Search for the strain along [110] under uniaxial stress that brings the volume per atom of Sr2TiSnO6 (I4/m) to 13.043 Å³, within 0.010 Å³. The values are calculated with PBE in VASP 6.6.1. Only the following settings are available: 0, +1, +2 and +3 %.

The first run is at +3 %. It gives 13.189 Å³. Because stretching a crystal usually gives it more volume and the current value is too high, the next setting to try is +2 %. This yields 13.119 Å³. By a linear estimate the target lies near +0.9 %. The nearest setting available is +1 %. Result: 13.049 Å³. The result is close enough to the target 13.043 Å³. No further run is needed.

The following table gives each run in the order it was made.

```
strain (%)  volume per atom (Å³)
3                         13.189
2                         13.119
1                         13.049
```